## Selecting from crystals of 5 elements on the basis of effective electron mass

From a pool of 14 crystals of 5 elements, one candidate at a time is calculated with r2SCAN in VASP 6.6.1, with the goal of finding an effective electron mass of 0.094 mₑ to within 0.020 mₑ. The band gap of each candidate, known from earlier calculations, is listed below.

```
candidate      structure  band gap (eV)
Cd2Ag4GeSnS8          Pm          0.885
Zn2Cd2TeSeS2        Amm2          1.086
SnPbSb2Cl2O4        Amm2          2.183
KMgCO3F            P-6m2          4.422
Cs3KTi2Ag4Te8       Amm2          1.142
AlCdAgHgTe4          I-4          0.916
Ba4Y2ScInSe10         Cm          1.893
ScAl2GaIn2N6          Cm          2.024
Sr2Cu2SeSF2         P4mm          1.906
AlGaTeSeS             Cc          2.268
Mg2ZnCdHg2Te6     Pmn2_1          1.054
KBaGeO3F           P-6m2          3.374
Rb2PbSeSO6          R-3m          3.680
MgZn2CdSeS3           Cm          2.302
```

Among crystals of 5 elements, previous calculations show that a larger band gap generally accompanies a larger effective electron mass. The selection is informed by this correlation.

The first candidate, SnPbSb2Cl2O4, gives an effective electron mass of 0.377 mₑ. As this exceeds the target, a crystal with a smaller band gap is chosen next: Mg2ZnCdHg2Te6, with 1.054 eV, which gives 0.098 mₑ. This crystal therefore meets the criterion of 0.094 mₑ, and the search concludes after two runs.